## Screening crystals of two elements for a target shear modulus

This search goes through 15 crystals of two elements one at a time, calculating the shear modulus with PET-OMAD-S in UPET, until one reaches 67 GPa within 5 GPa. For each candidate, the mean nearest-neighbour distance from previous calculations is listed below.

\begin{tabular}{lrr}
\hline
candidate & structure & mean nearest-neighbour distance (Å) \\
\hline
Bi4Se3 & R-3m & 2.9537 \\
BaHg & CsCl type & 3.5469 \\
SrPd2 & cubic Laves & 2.9074 \\
SrTl & CsCl type & 3.4881 \\
ScOs2 & P6\_3/mmc & 2.6799 \\
SiO2 & P3\_221 & 1.6212 \\
Ti3Hg & Pm-3n & 2.6342 \\
Ta3Nb & Fm-3m & 2.8406 \\
AgIr3 & P4/mmm & 2.6787 \\
CaF2 & Pnma & 2.2966 \\
RbF & rock salt & 2.8061 \\
HfO2 & fluorite & 2.1764 \\
Ta3Mo & Fm-3m & 2.8020 \\
NbC & zinc blende & 2.0796 \\
GeSn & zinc blende & 2.6458 \\
\hline
\end{tabular}

The choice is steered by earlier results for crystals of two elements, in which mean nearest-neighbour distance and shear modulus mostly move in opposite directions, a larger mean nearest-neighbour distance going with a lower shear modulus.

1. We begin with AgIr3. Its shear modulus is calculated as 130 GPa.
2. Since that is too high, BaHg is run next for its larger mean nearest-neighbour distance (3.5469 Å). It gives 14 GPa.
3. By a linear estimate the target sits at a mean nearest-neighbour distance of about 3.1502 Å, so the next candidate is Bi4Se3, with 2.9537 Å, the nearest of those left. Result: 17 GPa.
4. Below target, hence a candidate with a smaller mean nearest-neighbour distance: ScOs2, with 2.6799 Å, giving 67 GPa.

This crystal is the one sought, and the search ends.